For AlAg2BS4 (I-4), which share of Ag replaced by Na brings the mean nearest-neighbour distance to 2.188 Å, within 0.004 Å? We calculate it with PBEsol, using VASP. The settings we can actually compute are 0, 25, 50, 75 and 100 %, and no others.

Starting from 50 %, we obtain 2.146 Å.

The value falls short, but one run gives no direction. At 100 % we get 2.189 Å.

The result matches 2.188 Å within the tolerance, which ends the search after two runs.

An interpolation between the runs puts the exact target, 2.188 Å, near 98.8 %.